Biaxial strain in the (0001) plane as a control on the density of ScInN2 (R-3m)

The task is to find the biaxial strain in the (0001) plane at which the density of ScInN2 (R-3m) reaches 6.54 g/cm³, within 0.01 g/cm³, using PBE calculations in CP2K. Only the settings -2.4, -1.6, -0.8 and 0 % were available for the runs.

A first run is made at -1.6 % and gives 6.46 g/cm³.

With the value too low, the choice of the next setting follows from the fact that stretching a crystal usually lowers its density. It is -2.4 %, with a result of 6.54 g/cm³. With this value inside the tolerance, the search stops after two runs.